The target is a band gap of 0.7 eV with a tolerance of 0.1 eV, among 9 crystals of space group C2 that contain tin. Calculations use r2SCAN in VASP 6.6.1, one candidate at a time. Known volumes per atom from earlier calculations, one per candidate:

```
candidate,volume per atom (Å³)
Ge3Sn3N8,13.04
Hg2GeSnAs2P2,25.39
Ge3SnO7,12.01
Zn2Cu2SiSn3P8,20.84
Cd4GeSn3As8,27.66
ZnGe2SnO7,12.28
Cu2HgSnTe4,30.28
ZrSnO4,24.73
WSnO5,11.93
```

In earlier results on crystals of space group C2 that contain tin, the band gap was mostly smaller for those with a larger volume per atom. This trend guides the choice.

For Cu2HgSnTe4, the first candidate, the calculated band gap is 0.0 eV. The value is too low. Moving to a smaller volume per atom, we take Hg2GeSnAs2P2, whose volume per atom is 25.39 Å³, and obtain 0.0 eV. To raise the value, the next choice has a smaller volume per atom: Zn2Cu2SiSn3P8, with 20.84 Å³, giving 0.0 eV. The result lies below the target. A crystal with a smaller volume per atom comes next, Ge3Sn3N8 (13.04 Å³), and gives 1.0 eV. The search ends without a match. Based on the results so far and the rule guiding the search, the wanted crystal should have a volume per atom between 13.04 Å³ and 20.84 Å³, but none of the untried candidates falls in that range. The closest result was that of Ge3Sn3N8, at 1.0 eV.